Runs with SevenNet-0 in SevenNet are used to find the share of Ga replaced by Sn that brings the lattice parameter b of Al2Ga4AsP5 (Cm) to 3.955 Å, within 0.002 Å. Calculations are available only at 0, 8.33, 12.5 and 25 %.

A first run at 8.33 % yields 3.931 Å.

The value is too low. With one run the direction is unknown, so a second is made at 12.5 %, giving 3.939 Å.

The last two runs, joined by a straight line, point to about 20.8 %. At 25 %, the nearest available setting, the value is 3.956 Å.

This meets the target: at 25 % the value is 3.956 Å, found after three runs.

Below, each run appears in the order in which it was made.

| share replaced (%) | b (Å) |
|---|---|
| 8.33 | 3.931 |
| 12.5 | 3.939 |
| 25 | 3.956 |